Calculations with r2SCAN+D3(BJ)-ATM in the unnamed code were run to find the thickness of a film with (10-10) faces that brings the electron affinity of K2TiF6 (P-3m1) to 2.390 eV, within 0.006 eV. Structural relaxation preceded the calculations and was done with r2SCAN. At present, runs can be set up at 4.9, 9.9, 14.8 and 19.8 Å only.

The first run, at 19.8 Å, gives 2.408 eV. Because the opening run already used the outermost setting and came out too high, the search could move in one direction only. The next run used 14.8 Å, with the result 2.406 eV.

At 9.9 Å, beyond the last setting in the same direction, the result is 2.392 eV. That is close enough to 2.390 eV, so the search stops after three runs.